Target: a band gap of 2.87 eV for SiGeO4 (Cmmm), within 0.01 eV. Parameter: strain along [100] under uniaxial stress. Method: revPBE+D3(BJ) in CP2K. Permitted settings for the runs: -2, -1, 0, +1 and +2 %.

Run 1 at 0 % gives 2.76 eV. As the value is too low and one run gives no direction, a second calculation is performed at +1 %, with the result 2.71 eV.

A straight line through the last two runs reaches the target at about −2.2 %. The nearest available setting is −2 %, which gives 2.87 eV. The deviation from the target is within the tolerance, which ends the search.